We want the density of TaNbS2F4 (P4/mmm) to be 4.60 g/cm³, within 0.01 g/cm³. The question is which strain along [100] under uniaxial stress gives this. Calculations with PBEsol in VASP 6.6.1 answer it. The allowed settings are -3, -2, -1 and 0 %. We cannot run a calculation at any other setting.

At 0 %, the first calculation gives 4.48 g/cm³.

We have a value that is too low. It is known that stretching a crystal usually lowers its density. This points to -2 % as the next setting. That run gives 4.56 g/cm³.

By a linear estimate, the target is reached at about -3.0 %. We take -3 %, the nearest setting. The run gives 4.60 g/cm³.

That is within the tolerance, and no further run is needed.